For Nb (bcc), we want the biaxial strain in the (001) plane at which its density equals 8.636 g/cm³ within 0.010 g/cm³. Runs with MEAM in LAMMPS settle this. The settings available for the runs were -1, 0, +1 and +2 %, and no others.

At 0 %, the first calculation gives 8.567 g/cm³. The value so far is too low. Since stretching a crystal usually lowers its density, the next setting should lie on the side that corrects this, so we try -1 %, which gives 8.641 g/cm³. Since the result now agrees with the target within the tolerance, no further runs are needed.